The share of Al replaced by Sc required for a prescribed density in LaYAl2O6 (I-42m)

I ask at which share of Al replaced by Sc the density of LaYAl2O6 (I-42m) reaches 5.46 g/cm³, within 0.03 g/cm³, and answer this with PBEsol calculations in VASP 6.6.1. The settings available to me were 0, 25, 50, 75 and 100 %, and I have no results in between.

My first run, at 0 %, gives 6.02 g/cm³. I began at an extreme of the setting range and obtained a value above the target. That left settings on one side only, and I continued with 25 %, which yielded 5.87 g/cm³. A straight line through the last two runs reaches the target at about 93 %. The nearest available setting is 100 %, which gives 5.47 g/cm³. The result agrees with 5.46 g/cm³ within the tolerance, which concluded the search. In total I made three runs.